Log: band gap of ZrHfO4 (P-4m2) as a function of strain along [001] under uniaxial stress

Target for ZrHfO4 (P-4m2): a band gap of 5.73 eV, within 0.02 eV. I change the strain along [001] under uniaxial stress and calculate each setting with G0W0@LDA in ABINIT. Before these runs, the structures were relaxed with PBEsol. My runs have to be done at one of -3, -2, -1 and 0 %.

First setting tried: 0 %. Result: 6.12 eV. My starting point was already at the end of the range, and the result there was too high. That leaves only one direction to go, so the next run was -2 %, which gave 5.88 eV. By a straight line through the last two results, the target lies at about -3.2 %. I ran the nearest setting, -3 %, and got 5.74 eV. This is within tolerance, so the search ends after three runs.